**Biaxial strain in the (001) plane needed for a chosen volume per atom in TaW6Mo (P2/m)**

For TaW6Mo (P2/m), I need the biaxial strain in the (001) plane that brings the volume per atom to 16.38 Å³, within 0.04 Å³. The runs use PBE in CP2K 2026.2. The available settings are -2, -1, 0, +1 and +2 %, and nothing in between.

I start at -2 %. It gives 15.86 Å³. I need to correct a value that is too low. Given that stretching a crystal usually gives it more volume, the setting to try is 0 %. It yields 16.22 Å³. A linear estimate gives about +0.9 %. I take +1 %, the nearest setting, and get 16.40 Å³. This result is within the tolerance, so no further runs are needed.